Search over biaxial strain in the (001) plane for a target minimum direct gap of WMo3O12 (Pm)

The minimum direct gap of WMo3O12 (Pm) was to be brought to 2.574 eV, within 0.020 eV, by choice of the biaxial strain in the (001) plane. The runs used rev-vdW-DF2 in Quantum ESPRESSO. Only the settings 0, +1.5, +3 and +4.5 % were available for the runs.

A first run at +1.5 % gave 2.469 eV. Too low so far. One run alone could not show the direction, and a second was made at +4.5 %, with 2.640 eV. The last two runs, joined by a straight line, met the target near +3.3 %. The next run used +3 %, as near as was available, and gave 2.582 eV. This was within the tolerance, and the search ended after three runs.

The following table lists the runs in the order they were made.

```
strain (%),minimum direct gap (eV)
1.5,2.469
4.5,2.640
3,2.582
```